## Volume per atom of BN (wurtzite) as a function of share of N replaced by P

At which share of N replaced by P does the volume per atom of BN (wurtzite) come to 11.8 Å³, within 0.3 Å³? Calculations with GFN1-xTB in tblite give the answer. Calculations are available only at the following settings: 0, 37.5, 50, 75 and 100 %.

A first calculation at 75 % yields 10.3 Å³.
This value is too low. With only one run we cannot tell in which direction to move, so we try 100 % next and get 12.0 Å³.
This meets the target within the tolerance. In total the search took two runs.